## Using share of Cu replaced by Ag to steer CuCSN (R3m) toward a chosen volume per atom

At which share of Cu replaced by Ag does the volume per atom of CuCSN (R3m) reach 19.451 Å³, within 0.300 Å³? We answer this with HSE03 calculations in the unnamed code. The settings available for the runs are 0, 33.3, 66.7 and 100 %, and no others.

We start at 100 % and get 23.660 Å³.

The value from the first run, made at the extreme setting, is too high. With only one direction left, we take 33.3 % next. The result is 19.641 Å³. This is within the tolerance, so the search ends here.